**Search over biaxial strain in the (0001) plane for a prescribed maximum zone-centre phonon frequency without LO shift of CaSi2 (R-3m)**

At which biaxial strain in the (0001) plane does the maximum zone-centre phonon frequency without LO shift of CaSi2 (R-3m) come to 439.8 cm⁻¹ within 2.0 cm⁻¹? This was determined from a series of PBEsol calculations performed with the unnamed code. Runs are available at -2.4, -1.2, 0, +1.2 and +2.4 % and at no other settings.

We began at 0 %, which yields 418.6 cm⁻¹. The result is under the target. A second calculation at -1.2 %, performed to find out which direction to follow, gives 430.1 cm⁻¹.

A linear estimate based on the last two points places the target near -2.2 %. We therefore ran at -2.4 %, the closest setting available, and obtained 439.3 cm⁻¹. This lies within the tolerance, and the search ends here.